# Tuning the band gap of GeSiC2 (P-6m2) by strain along [11-20] under uniaxial stress

At which strain along [11-20] under uniaxial stress does the band gap of GeSiC2 (P-6m2) come to 6.497 eV, within 0.004 eV? We answer this with calculations using M11 in VASP 6.6.1. We take the crystal structures as relaxed with r2SCAN+D3(BJ) and do not relax them again. We restrict the calculations to the settings -1, -0.5, 0, +0.5 and +1 %, since the setup admits no others.

We start at 0 % and obtain 6.476 eV. This is too low, and one run does not show which way to go, so we make a second run at +1 %. It gives 6.440 eV. A straight line through the last two runs reaches the target at about −0.58 %. The nearest available setting is −0.5 %, and it gives 6.498 eV. This lies within the tolerance, and the search ends after three runs.